The aim is to find the share of S replaced by Se at which As2S3 (single layer) attains a lattice parameter b of 11.499 Å, to within 0.040 Å. Calculations with PBE in VASP provide the answer. Runs are available at 0, 33.3, 50, 83.3 and 100 % and at no other settings.

The first run, at 0 %, gives 11.331 Å. Because the opening run already sits at the end of the range and falls short of the target, the search can only continue in one direction. The next run uses 50 % and yields 11.707 Å. A straight line through the last two runs reaches the target at about 22 %. The nearest available setting is 33.3 %, and it gives 11.473 Å. The value now falls within the tolerance, which ends the search after three runs.